# Tuning the density of YTaGe2O8 (I-4m2) through the strain along [001] under uniaxial stress

The aim of this part of the work was to locate the strain along [001] under uniaxial stress for which the density of YTaGe2O8 (I-4m2) equals 6.055 g/cm³ within a tolerance of 0.004 g/cm³. The calculations were carried out with CHGNet 0.3.0 in the chgnet package. Since runs are possible only at 0, +1.5, +3 and +4.5 %, the answer is restricted to these values.

At 0 %, the initial run gives 6.109 g/cm³.

It is known that stretching a crystal usually lowers its density. As the current result was too high, this pointed to +1.5 % as the next setting, and the run there gave 6.082 g/cm³.

From a linear estimate through the previous two runs, the target should lie at about +3.0 %. The closest setting that can be used is +3 %, and it gives 6.057 g/cm³.

This is close enough to the target of 6.055 g/cm³ to fall within the tolerance, which ended the search.

A complete record of the runs discussed above is given in the table that follows, in the order of their execution.

| strain (%) | density (g/cm³) |
|---|---|
| 0 | 6.109 |
| 1.5 | 6.082 |
| 3 | 6.057 |